**A search among crystals that contain molybdenum for a given mean nearest-neighbour distance**

The goal is a mean nearest-neighbour distance of 2.1415 Å, within 0.0300 Å. We test 10 crystals that contain molybdenum one by one, using r2SCAN-L in VASP 6.6.1. The known mean atomic masses of the candidates are as follows.

```
candidate          mean atomic mass (u)
HfMoSi2C4 (P3m1)                  47.33
TiMoN2 (P312)                     42.96
MoP2 (Cmc2_1)                     52.63
Ta2WMo3 (P4/mmm)                 138.93
VMo (Cmmm)                        73.45
Ta2WMoN4 (P3m1)                   87.21
TaMoN (P4/nmm)                    96.97
Mg2CrMoN4 (P-3m1)                 31.57
WMoSiGe3 (Amm2)                   87.63
Ta2VMo3 (P4/mmm)                 116.78
```

For crystals that contain molybdenum, mean atomic mass and mean nearest-neighbour distance mostly rise together in earlier results. A higher mean atomic mass therefore suggests a larger mean nearest-neighbour distance.

The first candidate is Ta2WMo3. Its mean nearest-neighbour distance comes out at 2.7688 Å. This is too high, so a crystal with a lower mean atomic mass is next: VMo, with 73.45 u. It gives 2.6231 Å. Since the value is too high, we try Mg2CrMoN4. Its mean atomic mass of 31.57 u is lower. The result is 2.0837 Å. A straight line gives about 36.06 u for the mean atomic mass. Among the remaining crystals, TiMoN2 (42.96 u) is nearest. The result is 2.1463 Å. This crystal is the one sought, and the search stops.